We search for the share of Pt replaced by Ru that gives Pt (fcc) a mean nearest-neighbour distance of 2.74 Å within 0.01 Å. The mean nearest-neighbour distance is calculated with PET-OMat-S in UPET 0.3.1. Only the settings 0, 25, 50, 75 and 100 % are available for calculation.

The search starts at 0 %, which gives 2.81 Å. At the starting setting, which lies at one end of the range, the value came out too high. All remaining candidates lie on one side of this setting. Of these, 50 % was run next. Its result is 2.74 Å. The target is met within the tolerance. The search ends with this run.